## Matching a target effective electron mass within crystals that contain magnesium

To find a crystal among 12 crystals that contain magnesium with an effective electron mass of 0.31 mₑ to within 0.01 mₑ, sequential SCAN calculations were carried out in VASP. Structural relaxation had been performed beforehand with PBE.

The band gap of each candidate, known from earlier calculations, is listed below.

| candidate | structure | band gap (eV) |
|---|---|---|
| Mg2Hg3Te4S | Cm | 0.3 |
| Mg2SiSnN4 | I-4 | 2.4 |
| MgCO3 | Pnma | 5.2 |
| Mg2ZrSnO6 | P4/mmm | 1.2 |
| MgMnO2 | Cm | 0.9 |
| Mg4TeSe3 | P-43m | 2.6 |
| Mg8ZnCdO10 | C2/m | 3.2 |
| MgSe | P6_3mc | 3.2 |
| Mg6BiSbAs2 | Fmm2 | 0.4 |
| MgPb2SeS2 | Immm | 0.8 |
| MgSnO2 | Imma | 2.2 |
| Ca2Mg4Bi3As | Cm | 0.7 |

Earlier results for crystals that contain magnesium showed that those with a larger band gap mostly had a larger effective electron mass. This trend guided the choice of candidates. First, 0.25 mₑ was obtained for MgPb2SeS2. The value lay below the target, and the search moved to a larger band gap. The candidate MgMnO2, with a band gap of 0.9 eV, gave 0.28 mₑ. The result fell short of the target, so a candidate with a larger band gap was calculated next. For Mg2ZrSnO6, with 1.2 eV, the result was 0.29 mₑ. The last two results, joined by a straight line, pointed to a band gap of about 1.8 eV. Among those left, MgSnO2 was closest at 2.2 eV, and it gave 0.31 mₑ. This value fell within the tolerance, so the crystal was accepted and the search was concluded.